The volume per atom of CuAg2C3S3N3 (Cm) depends on the biaxial strain in the (001) plane. We seek the setting that gives 20.5 Å³, within 0.1 Å³, using calculations with PBEsol in VASP. Calculations are available only at the following settings: 0, +1.2, +2.4 and +3.6 %.

The calculation at 0 %, our starting point, gives 19.8 Å³.

We know from physics that stretching a crystal usually gives it more volume. With the present value too low, the appropriate next setting is +2.4 %, and the calculation there gives 20.5 Å³.

The result is within the tolerance, so the target of 20.5 Å³ is met and no further runs are needed.